The question addressed by these r2SCAN+D3(BJ) calculations in the unnamed code is at which strain along [0001] under uniaxial stress the volume per atom of WS2 (R3m) equals 18.138 Å³, within a tolerance of 0.020 Å³. Runs can be performed at -1, 0, +1 and +2 %, and at no settings in between.

Starting from 0 %, the first result is 17.959 Å³. At this point the result is too low. It is known that stretching a crystal usually gives it more volume. This points the search toward +2 %, where the value is 18.297 Å³. A linear estimate from the last two results places the target near +1.1 %, so the next run is at +1 %, the closest available setting. It yields 18.129 Å³. That value is close enough to the target of 18.138 Å³, and no further runs are needed.